The biaxial strain in the (0001) plane required for a target density of Ti5Ge3 (P6_3/mcm)

The density of Ti5Ge3 (P6_3/mcm) should reach 5.94 g/cm³, within 0.02 g/cm³. The biaxial strain in the (0001) plane needed for this is found from PBEsol calculations in GPAW 26.7.0. Calculations are available only at the following settings: -2, -1, 0, +1 and +2 %.

At 0 %, the first run yields 6.05 g/cm³.

The value so far is too high. Since stretching a crystal usually lowers its density, the next run uses +2 %, which gives 5.86 g/cm³.

The last two runs, joined by a straight line, meet the target at about +1.2 %. The run at +1 %, the nearest available, gives 5.95 g/cm³.

The value falls inside the tolerance around the target, 5.94 g/cm³, and the search ends.